Our target is a lattice parameter c of 22.2264 Å for MgPbSeS (R3m), with a tolerance of 0.0300 Å. The setting we vary is the pressure, and each run uses RPBE in SIESTA. Calculations are available only at the following settings: 0, 2, 4 and 6 GPa.

A first run at 0 GPa yields 22.8998 Å. So far the result is too high, and pressure usually shortens the lattice parameters. The search therefore moves to 4 GPa, on the side that corrects this, and obtains 22.3552 Å. Still short of the target after a step in the right direction, we go on to 6 GPa. The result is 22.2089 Å. Since this is close enough to 22.2264 Å, within the tolerance, no further runs are needed. The search took three runs in total.